Which of the crystals that contain nickel reaches the wanted Debye temperature

The aim is to find, among 14 crystals that contain nickel, one with a Debye temperature of 430 K, within 6 K. Candidates are calculated one after another with EAM in LAMMPS.

The mean atomic mass is already known for every candidate:

| candidate | structure | mean atomic mass (u) |
|---|---|---|
| Fe7NiPt8 | Cmmm | 125.64 |
| Ta8CoNi3 | P422 | 140.22 |
| FeNi2Pt | Cmmm | 92.08 |
| Fe2CoNi | P3m1 | 57.33 |
| AlNi | CsCl type | 42.84 |
| Fe6CoNi | Amm2 | 56.59 |
| CoNi2PdPt | Pm | 95.56 |
| Fe2CoNiPd2 | Amm2 | 73.69 |
| Co2Ni3Pd | P3m1 | 66.73 |
| Co3Ni2Pd | P3m1 | 66.77 |
| CoNi2Cu4 | Imm2 | 61.50 |
| Fe2Co2Ni3Pt | Pmm2 | 75.09 |
| FeNi3Pt4 | P4mm | 126.53 |
| Fe3Co3Ni2 | P2/m | 57.72 |

Previous results for crystals that contain nickel suggest a link: a higher mean atomic mass mostly comes with a lower Debye temperature. The choice of candidates follows this.

The first candidate is FeNi2Pt. Its Debye temperature comes out as 307 K.

That is too low, so the next candidate has a lower mean atomic mass: AlNi, with 42.84 u. It gives 487 K.

The last two results, on a straight line, point to a mean atomic mass of about 58.43 u. Among those left, Fe3Co3Ni2 is closest with 57.72 u. Its result is 366 K.

Joining the last two results by a straight line suggests a mean atomic mass of about 49.85 u. Fe6CoNi, at 56.59 u, is the nearest remaining candidate and gives 430 K.

This crystal is the one that was looked for, and the search ends after four runs.